At which share of Sn replaced by Ge does the density of Sn2SeS3 (R-3m) reach 4.76 g/cm³, within 0.02 g/cm³? Calculations with LDA in VASP 6.6.1 answer this. Calculations are available only at the following settings: 0, 25, 50, 75 and 100 %.

At 75 %, the starting point, the result is 4.68 g/cm³. The value is too low. Since one run alone does not show which way to go, we make a second at 100 %, which gives 4.58 g/cm³. Drawing a straight line through the last two results, we expect the target at about 55 %. The closest setting we can use is 50 %. It gives 4.75 g/cm³. That is within the tolerance, and the search stops here.